# Band gap among crystals of space group C2/m that contain bromine

We search 12 crystals of space group C2/m that contain bromine for a band gap of 2.0 eV, within 0.2 eV, calculating one candidate at a time with HSE06@PBE in GPAW. Before these calculations, all structures had been relaxed with PBEsol.

The following table lists the mean atomic mass of each candidate, which is already available.

```
candidate     mean atomic mass (u)
Sb3Se4Br                     95.13
PbSbS2Br                     94.60
Li4BrCl3                     26.75
NaLi5Br2Cl4                  29.94
Na5Br2Cl3                    38.11
Na3Li3CdBr8                  56.10
Cs3I2Br                     122.07
CdSbS2Br                     75.64
In2IBr                      109.11
Cs6RbKI4Br4                 109.33
Na3Li3Br2Cl4                 32.62
Bi4BrNO4                     99.38
```

Earlier results for crystals of space group C2/m that contain bromine show that those with a higher mean atomic mass mostly have a smaller band gap. This trend guides the choice of candidates. A first calculation for Na5Br2Cl3 gives 5.8 eV. This is too high, so a crystal with a higher mean atomic mass is next: Sb3Se4Br, with a mean atomic mass of 95.13 u. It gives 1.2 eV. From a straight line through the two latest results, the target corresponds to a mean atomic mass of roughly 85.21 u. Among the remaining crystals, PbSbS2Br (94.60 u) is closest. Its result is 1.9 eV. This crystal satisfies the tolerance and is the one looked for, and the search concludes after three runs.